Among 10 crystals of space group I4/mmm that contain chlorine, we seek one with an effective electron mass of 0.39 mₑ (within 0.01 mₑ). Candidates are calculated singly, with r2SCAN in the unnamed code, until one meets this. Each candidate's band gap, known from earlier work of this kind, is given in the table that follows.

\begin{tabular}{lr}
\hline
candidate & band gap (eV) \\
\hline
Li5BrCl4 & 6.60 \\
HgPb2Cl6 & 1.09 \\
Cu5BrCl4 & 0.80 \\
Na4MgTe2Cl2 & 1.35 \\
K4IBr2Cl & 4.59 \\
CsK3I2Cl2 & 4.89 \\
Na5BrCl4 & 5.56 \\
Cs3KI2Cl2 & 4.65 \\
K2Na3Cl5 & 5.64 \\
Ag5BrCl4 & 1.15 \\
\hline
\end{tabular}

Within crystals of space group I4/mmm that contain chlorine, earlier calculations suggest that a larger band gap usually comes with a larger effective electron mass. That tendency guides which candidate is tried next.

The search begins with Ag5BrCl4, for which the calculation gives 0.27 mₑ. Since the value falls short of the target, the next candidate should have a larger band gap. This is Na5BrCl4, at 5.56 eV, which yields 0.39 mₑ. This crystal is therefore the one we were looking for, and no further candidates need checking.